Among 13 crystals that contain lanthanum, we seek one whose formation energy is -0.75 eV/atom, to within 0.10 eV/atom. Runs in SevenNet with SevenNet-l3i5 give the formation energy candidate by candidate. The table lists the volume per atom of every candidate, taken from earlier calculations.

| candidate | structure | volume per atom (Å³) |
|---|---|---|
| LaSc3B4O12 | R32 | 11.4 |
| CaLaAlO4 | I4mm | 12.3 |
| LiLaTa2O6 | P4/mmm | 13.1 |
| LaTi2BiO6 | Cm | 12.8 |
| LaAlO3 | P3m1 | 13.8 |
| LaZn2B | P6_222 | 18.4 |
| NaLaHf2O6 | Amm2 | 14.0 |
| LaAsO4 | Cmc2_1 | 12.9 |
| NaLaTa2O6 | P4/mmm | 13.2 |
| La2ScGaO6 | Fm-3m | 12.7 |
| LaAuPb | P6_3mc | 27.8 |
| La2Ti2O7 | Cmc2_1 | 13.0 |
| La3Se4Br | C2/m | 32.5 |

Among crystals that contain lanthanum, earlier results show that a larger volume per atom mostly goes with a higher formation energy. This guides the choice.

The search begins with LiLaTa2O6, whose formation energy is -2.71 eV/atom. The value is too low. Next comes LaAuPb, with a larger volume per atom of 27.8 Å³, and it gives -0.72 eV/atom. This crystal meets the target of -0.75 eV/atom. The search ends after two runs.